## Which of the crystals with the Heusler structure has the required density

The task is to find which of 10 crystals with the Heusler structure has a density of 10.46 g/cm³, within 0.30 g/cm³. The density is computed with PET-OMAD-S in UPET, one candidate at a time. For each candidate the mean atomic mass is known in advance. The values are as follows.

```
candidate  mean atomic mass (u)
TiZnPd2                    81.5
ZrAlNi2                    58.9
MgInAg2                    88.7
Cd2AgAu                   132.4
TiZnRh2                    79.8
LuPd2Pb                   148.8
Li2MgTl                    60.6
LiGa2Pd                    63.2
Ta2CdMo                   142.6
LiAl2Cu                    31.1
```

In earlier results for crystals with the Heusler structure, candidates with a higher mean atomic mass mostly showed a higher density. That trend guides the selection here. We start with LuPd2Pb. It gives 13.02 g/cm³. To bring the value down toward the target, we try a lower mean atomic mass. Cd2AgAu, at 132.4 u, gives 12.12 g/cm³. According to a straight line through the two most recent results, the target corresponds to a mean atomic mass of about 102.2 u. The candidate closest to this value is MgInAg2, with 88.7 u, and it produces 8.03 g/cm³. After three runs, the search stops here without a match. To meet the target of 10.46 g/cm³, the mean atomic mass would need to lie between 88.7 u and 132.4 u, and no untried candidate has a value in that window. The nearest we came was Cd2AgAu, with 12.12 g/cm³.